Searching crystals that contain gallium for a target minimum direct gap

This protocol describes a search through 12 crystals that contain gallium for a minimum direct gap of 0.9 eV, within 0.1 eV. The candidates are calculated one by one with CP2K 2026.2 at the PBE+D3(BJ) level. Previous calculations provide the formation energy of all candidates, and we summarise them in the table that follows.

| candidate | structure | formation energy (eV/atom) |
|---|---|---|
| GaAlN2 | R3m | -1.0093 |
| Ga2InP3 | I-4m2 | -0.3537 |
| Ga4SbAs2P | I-42m | -0.2802 |
| Ga3As2P | P3m1 | -0.3485 |
| AlGaSbAs | Pmm2 | -0.2091 |
| Ga2PN | P-4m2 | -0.2872 |
| Al2Ga3As4P | R3m | -0.3842 |
| Ga3SbP2 | Imm2 | -0.2992 |
| Ga2TeSe | Cm | -0.4340 |
| GaAlP2 | R3m | -0.5249 |
| Al2GaAsP2 | P3m1 | -0.4974 |
| GaCu2BSe4 | I-4 | -0.2664 |

To guide the choice, we rely on a trend seen in earlier results for crystals that contain gallium: where the formation energy is higher, the minimum direct gap is mostly smaller.

We begin with Ga3As2P. Result: 0.7 eV. We are below the target and go to a lower formation energy: the calculation for Al2Ga3As4P, with a formation energy of -0.3842 eV/atom, yields 0.9 eV. The search is complete: this is the crystal we were after, found after two runs.